The task is to find, among 9 crystals that contain potassium, a crystal whose effective electron mass is 0.265 mₑ to within 0.010 mₑ. The effective electron mass is computed with PBE in SIESTA, one crystal after another. Before the calculations, all structures were relaxed with a different method, r2SCAN.

From earlier calculations we have the following values of band gap for the candidates.

| candidate | structure | band gap (eV) |
|---|---|---|
| KHf2BiO6 | Amm2 | 3.50 |
| KLaHf2O6 | P4/mmm | 3.46 |
| CsKPtC2 | P2/m | 0.76 |
| CsKPtC2 | P2/c | 1.19 |
| KCa4AsO3 | P-6m2 | 1.36 |
| KLaHf2O6 | Amm2 | 3.49 |
| KYHf2O6 | P4/mmm | 3.05 |
| KHf2BiO6 | P4/mmm | 2.16 |
| K2PtC2 | P-3m1 | 1.03 |

Earlier results for crystals that contain potassium show that those with a larger band gap mostly have a larger effective electron mass. We use this to decide which candidate to try next.

1. Our first candidate, KHf2BiO6 (Amm2), gives 1.091 mₑ.
2. The value exceeds the target, so CsKPtC2 (P2/m), with a smaller band gap of 0.76 eV, comes next and gives 0.269 mₑ.

This crystal matches the target of 0.265 mₑ, and the search ends after two runs.